This section searches 13 crystals that contain lead for a formation energy of -0.858 eV/atom within 0.100 eV/atom, calculating one candidate at a time with r2SCAN in GPAW.

For all candidates the mean atomic mass is available in advance. It is listed below.

```
candidate    structure  mean atomic mass (u)
Hf2PbC        P6_3/mmc                 144.0
Pb4SeS3           Pmmm                 125.5
Sn2Pb3Se3S2         Cm                 116.0
TiTaPb2O6       P4/mmm                  73.9
SiGePb2           C2/m                 128.8
FeSnPb            Ima2                 127.3
GeSn4Pb7            Cm                 166.5
GeSnPb            Imm2                 132.8
Ta2Pb3O8            C2                  85.5
BaZr2PbO6           Cm                  62.3
Cd5PbTe6          C2/m                 127.9
Mg2HgPbSe4        P3m1                  96.5
SrYPb6           Fm-3m                 177.5
```

Earlier results for crystals that contain lead show that those with a higher mean atomic mass mostly have a higher formation energy. This guides the choice of the next candidate.

For Ta2Pb3O8, the first candidate, the calculation gives -2.183 eV/atom. The value lies below the target. Choosing a higher mean atomic mass, the next candidate is FeSnPb at 127.3 u, giving 0.225 eV/atom. A straight line through the two latest results reaches the target at a mean atomic mass near 108.5 u. With 116.0 u, Sn2Pb3Se3S2 is the nearest remaining candidate and gives -0.565 eV/atom. The value lies above the target. Choosing a lower mean atomic mass, the next candidate is Mg2HgPbSe4 at 96.5 u, giving -0.887 eV/atom. Since this crystal matches the target of -0.858 eV/atom, the search concludes with it.